Here we ask which of 14 crystals of space group P6_3/mcm comes within 0.3 g/cm³ of a density of 5.6 g/cm³. Calculations with MACE-MPA-0 in MACE are run for one candidate after another. The mean atomic mass of the candidates is already available and is listed here.

```
candidate  mean atomic mass (u)
Ti5Sn3                    74.43
Ti5Ga4                    57.58
Sc5CoSb3                  72.11
Y5Si3C                    60.09
La5Sb3                   132.48
La5AgPb3                 158.22
Hf3Ta2Al3                122.29
Zr5Sb3As                  99.59
W5N6                      91.20
Sc5PtSb3                  87.24
La5Sn3I                  130.84
Ta3SnTe6                 142.72
Zr5SiSb3                  94.39
In2Si3O9                  32.71
```

For crystals of space group P6_3/mcm, earlier results point to a simple trend: the mean atomic mass and the density tend to rise together, so a higher mean atomic mass mostly means a higher density. That trend guides our choice.

We begin with Sc5PtSb3, which gives 6.7 g/cm³.

Too high. The next candidate should have a lower mean atomic mass, so we pick Ti5Sn3, with 74.43 u, and get 6.4 g/cm³.

Drawing a straight line through the last two results, we expect the target near a mean atomic mass of 40.27 u. The closest remaining candidate is In2Si3O9, at 32.71 u, which gives 4.2 g/cm³.

Joining the last two results with a straight line points to a mean atomic mass of about 59.26 u. Among the remaining crystals, Y5Si3C is closest with 60.09 u. It yields 4.5 g/cm³.

The value lies below the target, so we turn to Sc5CoSb3, whose mean atomic mass of 72.11 u is higher. It comes out at 5.6 g/cm³.

With that, this crystal meets the target of 5.6 g/cm³, and no further candidates need checking.